Our aim is to find the pressure at which AgW (CsCl type) has a volume per atom of 15.221 Å³, within 0.020 Å³. To this end we carry out a series of LDA calculations in Quantum ESPRESSO. We should keep in mind that runs are possible only at 0, 2, 4 and 8 GPa.

At 0 GPa, the first calculation gives a value of 15.678 Å³. So far the result is too high. Physics tells us that pressure lowers the volume per atom, and following that hint we move to 4 GPa, where the value comes out at 15.431 Å³. Fitting a straight line to the last two points, we expect the target at about 7.4 GPa, so the next run is at 8 GPa, the nearest available setting. It yields 15.207 Å³. The result therefore lies close enough to the target of 15.221 Å³, and we stop after three runs.

All of the runs described above appear in the table below, which keeps them in the order in which they were made.

| pressure (GPa) | volume per atom (Å³) |
|---|---|
| 0 | 15.678 |
| 4 | 15.431 |
| 8 | 15.207 |